The task is to find the strain along [110] under uniaxial stress that brings the volume per atom of Sr2TiMnO6 (P4/mmm) to 11.866 Å³, within 0.010 Å³. Each run is a PET-OMat-S calculation in UPET 0.3.1. Only the settings -1.2, 0, +1.2 and +2.4 % are open to us.

The first run, at +2.4 %, gives 12.130 Å³. At this point the value is too high. A known fact helps here: stretching a crystal usually gives it more volume. It points the search toward +1.2 %. The value for +1.2 % is 12.041 Å³. By a linear estimate, the target lies at about -1.2 %. The nearest setting available is -1.2 %, which yields 11.870 Å³. This meets the target. At -1.2 %, the value is 11.870 Å³. The search took three runs.